**Density of Pt (fcc) as a function of share of Pt replaced by Cu**

For Pt (fcc), the share of Pt replaced by Cu that gives a density of 20.853 g/cm³ within 0.600 g/cm³ is determined with MACE-MPA-0, using MACE. Only the settings 0, 25, 50, 75 and 100 % are available for runs.

A value of 8.753 g/cm³ results from the initial run at 100 %. The first run was made at one end of the available settings, and its value was too low. Only settings on one side remain, so 75 % was run next. It gave 12.336 g/cm³. The last two runs, joined by a straight line, point to about 16 %. The nearest setting that can be used is 25 %, where 18.322 g/cm³ is found. A straight line through the last two runs reaches the target at about 4 %. The nearest available setting, 0 %, gives 20.607 g/cm³. This is within the tolerance, and the search ends after four runs.